For Si3Ge (P2_1/m) we ask which pressure gives a band gap of 0.48 eV within 0.01 eV. The answer comes from a series of r2SCAN calculations carried out in GPAW. Our choice is restricted to 0, 1.5, 3 and 4.5 GPa, because these are the only settings at which a run can be done.

Our first calculation is at 0 GPa. It gives 0.50 eV. With the first run at one end of the range giving too high a value, the search can only continue toward the other end. The next step is 3 GPa, which yields 0.44 eV.

From the last two runs, a straight line suggests 1.0 GPa. We take the nearest available setting, 1.5 GPa, and obtain 0.47 eV. This matches the target of 0.48 eV within the tolerance, so the search stops after three runs.